I wanted to find out which of 12 crystals of space group C2 had a band gap of 2.35 eV, within 0.10 eV. The candidates were calculated one at a time with PBE in GPAW. Before these calculations, all structures had been relaxed with PBEsol.

For all candidates, the mean atomic mass was already available, as shown in the table.

```
candidate      mean atomic mass (u)
TaSi5Ge6                       63.1
W2MoSiGe5                      95.0
SiSnSe2S2                      61.5
Si3GeO8                        23.7
AlGa2As2P                      57.9
AgAsO2                         53.7
Al2Ga2CdHgTe8                 109.1
NaLiTa2Ge2O10                  43.6
Tl2CuAgSn4P8                   81.4
MgGa2Se2S2                     55.1
Sn2Se3S                        84.4
Hf2Si3Ge                       85.6
```

The choice was guided by earlier results for crystals of space group C2, in which a higher mean atomic mass was mostly found together with a smaller band gap.

I started with Tl2CuAgSn4P8, which gave 0.00 eV. This was too low, so a crystal with a lower mean atomic mass was chosen next: NaLiTa2Ge2O10, whose mean atomic mass was 43.6 u. It gave 3.45 eV. The last two results, joined by a straight line, pointed to a mean atomic mass of about 55.7 u. The next candidate was therefore MgGa2Se2S2, with 55.1 u, and it gave 2.35 eV. The result was within the tolerance, so this crystal was the one looked for.